The target here is a strain normal to the plane of −0.62 % for Si2GeSnC2 (Cm), accepted within 0.07 %. Runs at different values of the biaxial strain in the (100) plane are calculated with PBEsol in VASP 6.6.1 until one meets it. No run can be made at settings other than -1.5, -0.75, +0.75 and +1.5 %.

The search starts at −0.75 %, where the result is 0.38 %.

The next setting follows from the fact that a crystal that is stretched in a plane usually gets thinner across it. Since the value so far is too high, the run is made at +1.5 %, and the result is −0.66 %.

That is close enough to the target of −0.62 %, and the search stops after two runs.

An interpolation between the runs puts the point of exactly −0.62 % at about +1.413 %.